# Solution: choosing among crystals of space group Fm-3m by Young's modulus

Problem: which of 10 crystals of space group Fm-3m has a Young's modulus of 192.2 GPa, to within 6.0 GPa? We calculate the Young's modulus with PET-OMat-S in UPET 0.3.1, one candidate at a time. Previous calculations have already given the mean nearest-neighbour distance of all candidates, summarised below.

<table>
<tr><th>candidate</th><th>mean nearest-neighbour distance (Å)</th></tr>
<tr><td>GaFe3</td><td>2.490</td></tr>
<tr><td>Li3Cd</td><td>2.873</td></tr>
<tr><td>Li3Hg</td><td>2.827</td></tr>
<tr><td>Cs2InAgBr6</td><td>2.997</td></tr>
<tr><td>Li3Zn</td><td>2.769</td></tr>
<tr><td>Fe3Ni</td><td>2.462</td></tr>
<tr><td>Ba2YNbO6</td><td>2.248</td></tr>
<tr><td>Y2Sc6CN</td><td>2.517</td></tr>
<tr><td>Cs2AgSbBr6</td><td>3.070</td></tr>
<tr><td>Li7Mo</td><td>2.940</td></tr>
</table>

Previous results for crystals of space group Fm-3m indicate that the Young's modulus is mostly lower when the mean nearest-neighbour distance is larger. That helps us choose among the candidates. For Y2Sc6CN, the first crystal we calculate, the Young's modulus is 66.3 GPa. As the value falls short of the target, the next candidate is chosen with a smaller mean nearest-neighbour distance. This is Ba2YNbO6 (2.248 Å), which yields 192.9 GPa. The search ends here, since this is the crystal we wanted.